## Dependence of the volume per atom of NaTi2BiO6 (P4mm) on biaxial strain in the (001) plane

This entry determines the biaxial strain in the (001) plane at which the volume per atom of NaTi2BiO6 (P4mm) reaches 11.767 Å³, within 0.004 Å³, using LDA calculations in GPAW. The data cover the settings 0, +0.5, +1 and +1.5 % and no others.

The search begins at 0 %, with a result of 11.720 Å³. At this point the value is too low. From physics, stretching a crystal usually gives it more volume, so +1 % comes next, with a result of 11.768 Å³. That result meets the target of 11.767 Å³ within the tolerance, so no further runs are needed.